### TiCoGe (P-62m): mean nearest-neighbour distance controlled by biaxial strain in the (0001) plane

We sought the biaxial strain in the (0001) plane at which the mean nearest-neighbour distance of TiCoGe (P-62m) reaches 2.4466 Å within 0.0008 Å, using PBEsol calculations in VASP. Calculations are available only at the following settings: -0.8, 0, +0.8 and +1.6 %.

The search started at 0 % with a result of 2.4379 Å. Because stretching a crystal usually moves its atoms apart, a value that is too low indicates on which side the target lies. The next run was therefore made at +1.6 % and yielded 2.4463 Å. The tolerance is thus satisfied, and the search terminates after two runs.